**Screening crystals that contain yttrium for a specified transverse speed of sound**

Out of 14 crystals that contain yttrium, I looked for one with a transverse speed of sound of 3.3 km/s, within 0.1 km/s. Each candidate was calculated in turn using PET-OMat-S in UPET.

The mean nearest-neighbour distance of each candidate is already known from earlier calculations and is listed in the table below.

| candidate | structure | mean nearest-neighbour distance (Å) |
|---|---|---|
| YTiFe4 | F-43m | 2.617 |
| YScIn2N4 | C2 | 2.319 |
| Y6ScGaN8 | C2/m | 2.359 |
| CsYSn2O6 | P4/mmm | 2.217 |
| YMg | CsCl type | 3.289 |
| HoY3N4 | Pm-3m | 2.448 |
| YGa2 | P6/mmm | 2.685 |
| YSc2AlN4 | Cmmm | 2.215 |
| YPd4B | P6/mmm | 2.429 |
| YMnC | P4/nmm | 2.257 |
| YSn3 | Cu3Au type | 3.341 |
| YSc6N7 | R-3m | 2.281 |
| Ba4Y2ScGaSe10 | Cm | 2.783 |
| YSc3GaN5 | R3m | 2.262 |

The choice of candidates was guided by earlier results for crystals that contain yttrium, in which a larger mean nearest-neighbour distance is mostly accompanied by a lower transverse speed of sound.

The calculation for YSc2AlN4, the first candidate, gives 5.0 km/s.

The value is above the target, so the next candidate has a larger mean nearest-neighbour distance. This is Ba4Y2ScGaSe10 (2.783 Å), which gives 1.8 km/s.

Based on a straight line through the last two results, the mean nearest-neighbour distance needed is about 2.517 Å. The closest remaining candidate is HoY3N4 (2.448 Å), giving 4.2 km/s.

A linear estimate based on the last two results suggests a mean nearest-neighbour distance of about 2.574 Å. Of the remaining crystals, YTiFe4 (2.617 Å) lies nearest to this, and its result is 2.7 km/s.

The closest result obtained was 2.7 km/s, for YTiFe4. According to the trend in the results and the guiding rule, a mean nearest-neighbour distance between 2.448 Å and 2.617 Å would be needed, but no candidate left to try had a value in that range, and so the search was brought to an end at this point.